# Screening crystals of space group Cm for a chosen minimum direct gap

There are 9 crystals of space group Cm to choose from. We want a minimum direct gap of 0.221 eV, with a tolerance of 0.050 eV. Quantum ESPRESSO computes one candidate at a time with BLYP. Before these calculations, the structures had been relaxed with PBEsol.

The table below lists the known mean atomic mass of each candidate.

| candidate | mean atomic mass (u) |
|---|---|
| Ge3SnSe4 | 81.56 |
| Hf2SiGe3N8 | 51.07 |
| ScGa2In3N6 | 51.08 |
| ScIn3B2N6 | 41.26 |
| Ge3SnTe4 | 105.88 |
| Al4SbAs3 | 56.81 |
| ScGaO3 | 32.54 |
| ScAl2In3N6 | 43.95 |
| SiGe3Sn2N8 | 42.53 |

For crystals of space group Cm, mean atomic masses and minimum direct gaps mostly move in opposite directions in earlier results. So a higher mean atomic mass points to a smaller minimum direct gap. The choice follows this rule.

1. The first candidate is ScIn3B2N6. Its minimum direct gap comes out as 0.606 eV.
2. The value is too high. We choose ScGa2In3N6, whose mean atomic mass is higher, at 51.08 u. It returns 0.917 eV.
3. This result of ScGa2In3N6 runs against the guide. So the mean atomic mass is not the only thing that counts. We go on with the search. To bring the result down, a crystal with a higher mean atomic mass is chosen, namely Ge3SnSe4 at 81.56 u, and it yields 0.209 eV.

This crystal fits. The search is complete after three runs.